### Matching a wanted bulk modulus within a set of crystals that contain arsenic

Among 13 crystals that contain arsenic, one with a bulk modulus of 55.63 GPa, within 1.00 GPa, is sought. Calculations with PET-MAD-S 1.6 in UPET 0.3.1 are run one candidate at a time.

Earlier calculations report the volume per atom for all candidates. The values are collected in the following table.

| candidate | structure | volume per atom (Å³) |
|---|---|---|
| Al2GaSbAs2 | I-4m2 | 25.006 |
| ZnGeAsP | R3m | 21.497 |
| Al4In2As5P | Pm | 24.199 |
| AlIn2Sb2As | I-4m2 | 30.893 |
| InCuAsCl | I2_12_12_1 | 24.423 |
| Al3GaSb2AsP | Pm | 25.322 |
| NaHgAsS3 | Cc | 23.733 |
| Ga2In4As4PN | C222 | 23.601 |
| In4B2As3P3 | Cm | 21.345 |
| Al3Sb2As | Imm2 | 27.200 |
| Al3InSb2As2 | Pmm2 | 27.369 |
| Ga5AsP3N | Cm | 18.594 |
| Ca6Ag6SbAsP4 | P-6 | 21.004 |

Among crystals that contain arsenic, a larger volume per atom mostly goes with a lower bulk modulus. This follows from earlier results and guides the search.

The first candidate is Al3GaSb2AsP. Its bulk modulus comes out at 61.05 GPa. Since the value is too high, we move to a larger volume per atom. The candidate is Al3Sb2As (27.200 Å³), which gives 55.40 GPa. The value fits the target within the tolerance. The search ends after two runs.